Number of layers required for a given band gap of GeBiTe3 (P-31m)

The aim is to find the number of layers at which GeBiTe3 (P-31m) has a band gap of 0.292 eV, within 0.040 eV. The band gap is calculated with rVV10 in VASP. The settings at which a run can be performed are 1, 2, 3 and 4 layers, and no intermediate values are available.

Run 1 is made at 1 layer. Result: 0.880 eV. Because the starting setting lies at the edge of the range and its result is too high, the remaining settings all lie on one side. Of these, 2 layers is run next and yields 0.437 eV. Still short of the target, so the setting is pushed further to 3 layers. Result: 0.274 eV. This is within the tolerance of the target, and the search stops after three runs.